At which pressure does the mean nearest-neighbour distance of CdPbS2 (P3m1) reach 2.603 Å, within 0.002 Å? This is determined by calculations with r2SCAN in GPAW 26.7.0. Runs are possible only at the following settings: 0, 0.5, 1 and 2 GPa.

The search begins at 0 GPa, which gives 2.612 Å. Result so far: too high. It is known that pressure usually brings the atoms closer together. Accordingly, 1 GPa was run next and gave 2.595 Å.

The last two runs, joined by a straight line, put the target near 0.53 GPa. At 0.5 GPa, the nearest available setting, 2.603 Å is obtained. The value is within the tolerance, and the search was stopped here, after three runs.

The runs are summarised in the following table, in order of execution.

\begin{tabular}{lr}
\hline
pressure (GPa) & mean nearest-neighbour distance (Å) \\
\hline
0 & 2.612 \\
1 & 2.595 \\
0.5 & 2.603 \\
\hline
\end{tabular}